## Screening crystals that contain tantalum for a target volume per atom

Search among 15 crystals that contain tantalum for a volume per atom of 16.547 Å³ (tolerance 0.300 Å³). Each candidate run separately, SCAN in VASP.

Mean atomic mass of each candidate, already known:

| candidate | structure | mean atomic mass (u) |
|---|---|---|
| TaP | WC type | 106.0 |
| TaNbC2 | Pmm2 | 74.5 |
| TiTaC2 | P-6m2 | 63.2 |
| Sr2TaBiO6 | C2/m | 66.1 |
| BaTaO3 | cubic perovskite | 73.3 |
| TaW | Cmmm | 182.4 |
| TaPb2BiO6 | C2/m | 90.0 |
| TaAl2Ni | I4/mmm | 73.4 |
| ZrTiTa2N4 | Pmm2 | 69.6 |
| TaNbP2 | Pmm2 | 84.0 |
| TaB2 | P6/mmm | 67.5 |
| TaCrN2 | Imm2 | 65.2 |
| LiTaNbHO6 | R3 | 37.8 |
| Zr3Hf2TaN6 | P3m1 | 74.6 |
| Ca2TaBiO6 | C2/m | 56.6 |

For crystals that contain tantalum, earlier results give a trend: where the mean atomic mass is higher, the volume per atom is mostly larger. The choice of candidates follows this.

The first candidate, ZrTiTa2N4, gives 10.639 Å³. To bring the result up, TaW is calculated next, with a higher mean atomic mass of 182.4 u. It gives 16.355 Å³. That meets the target of 16.547 Å³, so this crystal is the one looked for. Stopped after two runs.